# Locating a wanted work function among films with (11-20) faces that contain nickel

Calculations with PBEsol in VASP 6.6.1 search 15 films with (11-20) faces that contain nickel for a work function of 4.347 eV, within 0.030 eV, one candidate at a time.

The following table reports the mean nearest-neighbour distance of each candidate as known from earlier calculations.

| candidate | crystal structure | film | mean nearest-neighbour distance (Å) |
|---|---|---|---|
| Ni2BiAs(11-20) | P-6m2 | 5.7 Å | 2.4187 |
| VCoNiSi3(11-20) | R3m | 7.6 Å | 2.2746 |
| Ni2Ge(11-20) | P6_3/mmc | 7.9 Å | 2.3498 |
| NiPd2IrSi2(11-20) | P3m1 | 7.9 Å | 2.3638 |
| NiTe(11-20) | NiAs type | 4.0 Å | 2.4878 |
| AlNi(11-20) | R-3m | 5.4 Å | 2.4047 |
| Al2Ni(11-20) | P-3m1 | 9.7 Å | 2.4018 |
| Ni2TeS(11-20) | – | 8 Å, S at the surface | 2.3749 |
| AlNiCu2(11-20) | R-3m | 5.2 Å | 2.4067 |
| Co2NiSi6(11-20) | P-3m1 | 5.6 Å | 2.2826 |
| LaNi2Si(11-20) | R-3m | 8.0 Å | 2.4467 |
| Ni2Pt2SiGe(11-20) | P3m1 | 5.9 Å | 2.3447 |
| Ni2MoSi3(11-20) | R3m | 3.7 Å | 2.2627 |
| InNiAuSn(11-20) | P3m1 | 6.2 Å | 2.5754 |
| Ni(11-20) | hcp | 6.1 Å | 2.3614 |

The search draws on a trend among films with (11-20) faces that contain nickel: in earlier results, those with a larger mean nearest-neighbour distance mostly show a smaller work function.

The search starts with Ni2Pt2SiGe(11-20), whose work function comes out at 4.933 eV.

Since the value is too high, the search moves to NiTe(11-20), whose mean nearest-neighbour distance is larger at 2.4878 Å. Its result is 4.311 eV.

The linear estimate from the two latest results points to a mean nearest-neighbour distance near 2.4795 Å. The closest remaining candidate is LaNi2Si(11-20), at 2.4467 Å, which yields 3.781 eV.

The result for LaNi2Si(11-20) runs against the rule of thumb and moves away from the target. Since the mean nearest-neighbour distance is not the whole story, the search carries on. To raise the result, the next candidate is Ni(11-20), whose mean nearest-neighbour distance of 2.3614 Å is smaller. It gives 4.683 eV.

From the last two results, a linear estimate places the target at a mean nearest-neighbour distance of about 2.3932 Å. We choose Al2Ni(11-20), whose mean nearest-neighbour distance of 2.4018 Å is nearest, and obtain 4.375 eV.

The search therefore ends with this crystal, after five runs.